The aim is to find the biaxial strain in its plane at which Zr2Se3S3 (single layer) has a minimum direct gap of 0.58 eV, within 0.02 eV. The runs use PBE in Quantum ESPRESSO 7.5. The crystal structures had been relaxed with LDA before these calculations. Calculations are available only at -1, 0, +1 and +2 %.

The first run, at 0 %, gives 0.43 eV.

The value is below the target. The direction is not yet known, so a second run follows at +1 %. The result is 0.59 eV.

The value is within the tolerance of the target, so the search stopped.

Interpolation between the runs gives exactly 0.58 eV at about +0.94 %.